Calculations with PBEsol in Quantum ESPRESSO 7.5 are used to find at which strain along [11-20] under uniaxial stress the volume per atom of Nb4VC2N3 (P-6m2) equals 10.378 Å³, within 0.006 Å³. Calculations are available only at -2.25, -1.5, -0.75 and 0 %.

The calculation at 0 %, the first in the series, gives 10.459 Å³. So far the value is too high. It is known that stretching a crystal usually gives it more volume, and this points to -1.5 % as the next setting. The calculation there gives 10.377 Å³. This meets the target of 10.378 Å³ within the tolerance, which ends the search.